This brief seeks the share of Zr replaced by Nb that brings the mean nearest-neighbour distance of ZrC (rock salt) to 2.322 Å within 0.006 Å, using PET-OMAD-S in UPET. The choice of setting is confined to 0, 25, 50, 75 and 100 %.

First run: 2.250 Å at 75 %. Too low, but a single run cannot show which way to go. A second run at 100 % gives 2.226 Å. Since the step went the wrong way, 50 % is tried next. It gives 2.271 Å.

The direction is right, the step too small. A run further on, at 0 %, yields 2.334 Å. With the target bracketed by 0 % and 50 %, the next run is at 25 %, which gives 2.303 Å. The target of 2.322 Å sits between the results for 0 % and 25 %, two neighbouring settings, and neither is close enough. 0 % gives the nearer value, 2.334 Å. A linear fit between the two suggests about 10 %.